The task is to find, among 14 crystals that contain molybdenum, the one with a maximum zone-centre phonon frequency without LO shift of 549 cm⁻¹ within 20 cm⁻¹. Calculations with PBE in CP2K treat the candidates one by one.

The table below lists the mean nearest-neighbour distance for each candidate, taken from earlier calculations.

```
candidate              mean nearest-neighbour distance (Å)
PtMo3 (Pm-3n)                                         2.58
TiMoN2 (P4/mmm)                                       2.14
MoO3 (ReO3 type)                                      1.92
MoSiC2 (P-4m2)                                        1.95
CuMo (P4/mmm)                                         2.60
ReMoS6 (P4/m)                                         2.22
WMoSe6 (P4mm)                                         2.36
TaW2Mo (Pmmm)                                         2.76
MoN (WC type)                                         2.19
TiRu2Mo (P4/mmm)                                      2.65
TaAgIrMo (Pmm2)                                       2.80
TaMoN2 (P-6m2)                                        2.20
CoMoSi (half-Heusler)                                 2.40
MoC2 (I4/mmm)                                         1.67
```

Earlier results for crystals that contain molybdenum show that those with a larger mean nearest-neighbour distance mostly have a lower maximum zone-centre phonon frequency without LO shift. This guides the choice of candidates.

A calculation for TaW2Mo, the first candidate, gives a maximum zone-centre phonon frequency without LO shift of 248 cm⁻¹. Too low. A candidate with a smaller mean nearest-neighbour distance follows, namely CoMoSi at 2.40 Å, and yields 322 cm⁻¹. The value is too low, so MoN, with a smaller mean nearest-neighbour distance of 2.19 Å, comes next and gives 480 cm⁻¹. A straight line through the last two results reaches the target at a mean nearest-neighbour distance near 2.10 Å. Nearest among those left is TiMoN2 (2.14 Å), with a result of 495 cm⁻¹. That is too low, so the next candidate has a smaller mean nearest-neighbour distance: MoSiC2, with a mean nearest-neighbour distance of 1.95 Å. It gives 696 cm⁻¹. The search ends without a match. The results so far and the rule that guides the search place the wanted crystal at a mean nearest-neighbour distance between 1.95 Å and 2.14 Å, but no untried candidate falls in that range. The closest result belongs to TiMoN2, at 495 cm⁻¹.